## Searching over the biaxial strain in the (001) plane for a wanted volume per atom of HfCo2Si2 (I4/mmm)

At which biaxial strain in the (001) plane does the volume per atom of HfCo2Si2 (I4/mmm) reach 12.855 Å³, within 0.040 Å³? We answer this with calculations using PBEsol in SIESTA. The runs are limited to -2.4, -1.2, 0, +1.2 and +2.4 %.

A first run at 0 % gives 13.031 Å³. So far the result is too high. Since stretching a crystal usually gives it more volume, we move to -1.2 %. The result is 12.845 Å³. The value lies within the tolerance. We stop after two runs. By interpolation between the runs, the value 12.855 Å³ lies at about -1.14 %.